Which of the 10 crystals of space group R3 that contain oxygen has a band gap of 3.5 eV? A result within 0.1 eV is accepted, and the band gap is obtained for each candidate separately from r2SCAN calculations in the unnamed code.

The formation energy of each candidate is known from earlier calculations and is listed in the table below.

\begin{tabular}{lr}
\hline
candidate & formation energy (eV/atom) \\
\hline
LiV2HO6 & -2.07 \\
LiTa2HO6 & -2.51 \\
La2ScAlO6 & -3.45 \\
MgZnSn2O6 & -2.02 \\
LaFe2BiO6 & -2.06 \\
Cd2SiSnO6 & -1.90 \\
Al3InO6 & -2.88 \\
ZrTiZn2O6 & -2.71 \\
LiNb2HO6 & -2.37 \\
La4Y2O9 & -3.71 \\
\hline
\end{tabular}

The selection is guided by earlier results for crystals of space group R3 that contain oxygen, in which a higher formation energy mostly accompanies a smaller band gap.

1. The first candidate is LaFe2BiO6, and its band gap is found to be 0.4 eV.
2. The value lies below the target. A candidate with a lower formation energy is therefore needed, and La4Y2O9, with -3.71 eV/atom, is calculated, giving 4.4 eV.
3. The linear estimate from the last two results is a formation energy of about -3.34 eV/atom. Since La2ScAlO6, at -3.45 eV/atom, is the closest candidate remaining, it is calculated next, giving 4.4 eV.
4. The value lies above the target. A candidate with a higher formation energy is therefore needed, and ZrTiZn2O6, with -2.71 eV/atom, is calculated, giving 3.5 eV.

Since the target of 3.5 eV is met within the tolerance, this crystal is taken as the answer.